The question is which of 11 crystals that contain hafnium has a density of 13.32 g/cm³, within 0.30 g/cm³. The density is calculated with PBEsol in VASP, one candidate at a time.

For all candidates, the mean atomic mass is known beforehand, as shown below.

```
candidate          mean atomic mass (u)
HfGeS4 (I4_1/a)                   63.23
HfTi2SiO8 (Pm)                    35.86
HfTi3V2N6 (Pmm2)                  42.33
Hf3CrN4 (P4/mmm)                  80.44
Zr2Hf5C7 (C2/m)                   82.78
Hf2NiRu (P4/mmm)                 129.19
NaLaHf2O6 (Imm2)                  61.49
Hf2Si2PCl (P4mm)                  79.93
HfSO (P2_13)                      75.52
Zr2Hf3TiN6 (P2/m)                 70.82
BaHfCuO4 (I4mm)                   63.34
```

In earlier results for crystals that contain hafnium, the mean atomic mass and the density mostly rise together, and this relation guided which candidate came next. The search begins with NaLaHf2O6, which gives 7.83 g/cm³. As the value is below the target, Hf2NiRu is chosen next for its higher mean atomic mass of 129.19 u, and it gives 13.44 g/cm³. This crystal is therefore the one that was sought, and the search ended there.